A survey of crystals of space group I-4 for a chosen formation energy

Calculations with PBEsol in Quantum ESPRESSO are used to identify which of 16 crystals of space group I-4 reaches a formation energy of -3.4933 eV/atom, within 0.1000 eV/atom, by taking the candidates one at a time. Each candidate's volume per atom is available from earlier calculations, and the table that follows sets these values side by side.

```
candidate   volume per atom (Å³)
ZnCu2PbSe4                23.396
Zr2HfTiO8                 10.856
ZnCu2SnO4                 12.751
SiSnPb2P4                 23.832
In2HgTe4                  34.275
Ba2WMoO8                  16.515
YGa2InN4                  13.777
LaYScAlO6                 11.453
LiIn2AgTe4                32.685
BaMo2PbO8                 15.551
GaInCu2Se4                22.668
AlGaIn2Sb4                31.462
In2CdSe4                  28.038
Mg2SiSnSb4                32.086
GeSnS4                    25.473
AlInCu2S4                 19.284
```

Since earlier results for crystals of space group I-4 show that a larger volume per atom mostly goes with a higher formation energy, the volume per atom of each candidate serves as a guide in choosing which one to try.

Taking SiSnPb2P4 first, we obtain 0.0706 eV/atom. Since the value lies above the target, we turn to a crystal with a smaller volume per atom, namely Zr2HfTiO8 with 10.856 Å³, and obtain -3.4459 eV/atom. With that, the search is over, since this crystal matches the target within the tolerance after two runs.